Problem: among 11 crystals that contain zirconium, find one with an elastic constant C13 within 6.0 GPa of 189.1 GPa. Method: MACE-MPA-0, in MACE, calculating one candidate after another. For each candidate, the volume per atom is available from earlier calculations, as listed here.

```
candidate             volume per atom (Å³)
ZrCo6Si6 (P6/mmm)                   12.054
Li2ZrWO6 (R3)                       11.286
ZrTaNbO6 (P3m1)                     10.838
ZrTiVN3 (P3m1)                      10.123
ZrCuN2 (R-3m)                       11.000
Zr2SeC (P6_3/mmc)                   16.637
ZrMn4Al8 (I4/mmm)                   14.503
ZrHfTiSe6 (P3m1)                    21.370
ZrTaN2 (P-6m2)                      11.362
Ba4Zr5PbO15 (P4/mmm)                15.321
ZrTaZnPd (P4mm)                     17.350
```

Earlier calculations on crystals that contain zirconium show that the elastic constant C13 mostly decreases as the volume per atom increases. This rule, which we apply only to crystals that contain zirconium, guides the choice. The first candidate is Li2ZrWO6, and its elastic constant C13 comes out as 70.7 GPa. The result is below the target. The next candidate should have a smaller volume per atom, so we take ZrTiVN3 (10.123 Å³) and obtain 185.9 GPa. We have found the crystal we were looking for, which ends the search.